## GaInSb2 (R3m): setting the density by adjusting the share of Sb replaced by As

You wanted to know what share of Sb replaced by As brings the density of GaInSb2 (R3m) to 5.249 g/cm³, give or take 0.007 g/cm³. I ran PBE calculations in VASP to find out. The calculations can only be run at 0, 12.5, 50, 75 and 100 %.

At 50 %, the starting point, the result was 5.290 g/cm³.
Since the result is above the target and one run says nothing about the direction, I ran a second calculation at 100 %, which came to 5.199 g/cm³.
Fitting a straight line to the last two runs points to about 73 %. The run at 75 %, as close to that as the settings allow, gave 5.246 g/cm³.
That falls within the tolerance, so no further runs were needed.